At which pressure does the mean nearest-neighbour distance of ScGe2SbTe5 (P3m1) come to 2.88 Å, within 0.01 Å? Calculations with rev-vdW-DF2, run in VASP, are used to answer this. Runs can be performed at the following settings only: 0, 2, 4 and 6 GPa.

First, 6 GPa is tried, giving 2.86 Å.

So far the result is too low. It is known that pressure usually brings the atoms closer together. The next setting was therefore 4 GPa, which gave 2.88 Å.

This result lies within the tolerance, so no further runs are needed. Total: two runs.